We seek a crystal with a density of 5.0 g/cm³, within 0.1 g/cm³, among 11 crystals of space group R3m that contain tellurium. Each candidate is calculated in turn with PBEsol, using the unnamed code.

The following table gives the known mean atomic mass of each candidate.

```
candidate    mean atomic mass (u)
Mg4Zn3CdTe8                  89.2
Mg2Zn2TeSe3                  68.0
MgCdTe2                      98.0
ZnCdTe2                     108.2
Tl4TeC2S                    125.2
Mg2ZnCd2Te5                  97.7
CuGeAsTe                     84.7
Zn5Cd2Te7                   103.2
ZnAlSbTe                     85.4
Mg2Hg2TeSe3                 101.8
Mg2Cd2TeSe3                  79.7
```

The choice among candidates rests on a trend seen earlier for crystals of space group R3m that contain tellurium. There, a higher density mostly accompanies a higher mean atomic mass. The search starts with Mg2Zn2TeSe3, which gives 4.4 g/cm³. This result is too low. A crystal with a higher mean atomic mass is taken next. This is Mg2Cd2TeSe3, with a mean atomic mass of 79.7 u, and it gives 4.6 g/cm³. A straight line through the last two results puts the target at a mean atomic mass of about 103.1 u. Of the remaining candidates, Zn5Cd2Te7 comes nearest, with 103.2 u. It gives 5.8 g/cm³. A linear estimate based on the two most recent results suggests a mean atomic mass of about 87.5 u. The nearest remaining crystal is Mg4Zn3CdTe8, whose mean atomic mass is 89.2 u. It gives 4.7 g/cm³. The last two results define a straight line that meets the target at a mean atomic mass near 93.0 u. The candidate Mg2ZnCd2Te5, with 97.7 u, comes closest. The calculation gives 5.0 g/cm³. This crystal is therefore the one sought, and the search ends.